Finding the pressure that gives CdO (CsCl type) a wanted Fermi velocity

This entry determines, by PBEsol calculations in Elk, the pressure at which CdO (CsCl type) attains a Fermi velocity of 1.623 ×10⁵ m/s within 0.006 ×10⁵ m/s. The structures used here had been relaxed beforehand with r2SCAN, not with the method of the calculations themselves. For this question I am restricted to runs at 0, 3, 6 and 12 GPa.

A first calculation at 0 GPa yields 1.561 ×10⁵ m/s. The first run used a setting at one end of the available range, and its result was too low. Only the settings on one side of it are left, so I run 3 GPa next. It gives 1.594 ×10⁵ m/s.

A linear estimate from the last two runs puts the target near 5.6 GPa. I run at 6 GPa, the closest available setting, and get 1.626 ×10⁵ m/s. With this value inside the tolerance, the search is complete after three runs.